## Finding the strain along [0001] under uniaxial stress that gives Zn3Cd2Se2S3 (R3m) a target volume per atom

The target here is a volume per atom of 23.371 Å³ for Zn3Cd2Se2S3 (R3m), accepted within 0.030 Å³. Runs at different values of the strain along [0001] under uniaxial stress are calculated with MACE-MPA-0+D3(BJ) in MACE until one meets it. Only the settings -3, -1.5, 0, +1.5 and +3 % can be computed.

The starting point is 0 %, and the result there is 23.076 Å³. The next setting follows from the fact that stretching a crystal usually gives it more volume. Since the value so far is too low, the run is made at +1.5 %, and the result is 23.223 Å³. The last two results define a straight line that reaches the target at about +3.0 %. Since the closest setting available is +3 %, the next run uses it and gives 23.379 Å³. That is close enough to the target of 23.371 Å³, and the search stops after three runs.